Objective: one of 10 point defects in crystals that contain selenium with a change in volume per atom of 3.33 %, to within 0.20 %. Method: PBE+D3(BJ) in GPAW, one candidate per run. The distance to the site's neighbours of the candidates, known from previous calculations, is listed below.

<table>
<tr><th>candidate</th><th>crystal structure</th><th>defect</th><th>mean distance to neighbours (Å)</th></tr>
<tr><td>W2TeSe3</td><td>P3m1</td><td>Bi-doped, cell of 24 atoms</td><td>2.77</td></tr>
<tr><td>W4Se5S3</td><td>P3m1</td><td>Mo-doped, cell of 36 atoms</td><td>2.52</td></tr>
<tr><td>WSe2</td><td>P6_3/mmc</td><td>25% Ta, +0.8% biaxial strain in the (0001) plane</td><td>2.57</td></tr>
<tr><td>WMoSe4</td><td>P-6m2</td><td>V-doped, −1.2% biaxial strain in the (0001) plane, cell of 24 atoms</td><td>2.47</td></tr>
<tr><td>TaW3Se8</td><td>P-6m2</td><td>12.5% P</td><td>2.42</td></tr>
<tr><td>GaIn3TeSe3</td><td>P3m1</td><td>Al-doped, cell of 32 atoms</td><td>2.54</td></tr>
<tr><td>WMoSeS3</td><td>P3m1</td><td>8.33% Cl</td><td>2.52</td></tr>
<tr><td>NbMoSeS3</td><td>P3m1</td><td>16.7% Cl</td><td>2.55</td></tr>
<tr><td>ZrSn3Se8</td><td>P-3m1</td><td>4.17% I</td><td>3.04</td></tr>
<tr><td>GaSbTeSe2</td><td>R3m</td><td>Bi-doped, cell of 35 atoms</td><td>3.00</td></tr>
</table>

For point defects in crystals that contain selenium, a larger change in volume per atom is mostly found together with a larger distance to the site's neighbours, according to earlier results. Candidates are chosen accordingly.

The first candidate, TaW3Se8 with 12.5% P, gives a change in volume per atom of −1.70 %.

The last value lies below the target. Moving to a larger distance to the site's neighbours, Bi-doped GaSbTeSe2 (3.00 Å) is calculated, and 0.54 % is obtained.

The value falls short of the target. ZrSn3Se8 with 4.17% I, whose distance to the site's neighbours is larger at 3.04 Å, is calculated next. It gives 3.55 %.

The search concludes with a negative result. From the values obtained and the guiding rule, the distance to the site's neighbours of the sought crystal is bounded by 3.00 Å and 3.04 Å. No untried candidate falls between these bounds. The closest result, 3.55 %, was obtained for ZrSn3Se8 with 4.17% I, after three runs in total.